At which biaxial strain in its plane does the maximum zone-centre phonon frequency without LO shift of GaSe (single layer) reach 296 cm⁻¹, within 1 cm⁻¹? Calculations with PET-MAD-S 1.6 in UPET 0.3.1 answer this. The available settings are limited to -0.8, 0, +0.8 and +1.6 %.

The first run is at 0 % and gives 299 cm⁻¹. The result lies above the target. The direction is not yet known from a single run. A second run at +1.6 % gives 293 cm⁻¹. The linear estimate from the last two runs is about +0.80 %. The next run uses the nearest available setting, +0.8 %, and gives 296 cm⁻¹. With 296 cm⁻¹ at +0.8 %, the target of 296 cm⁻¹ is met.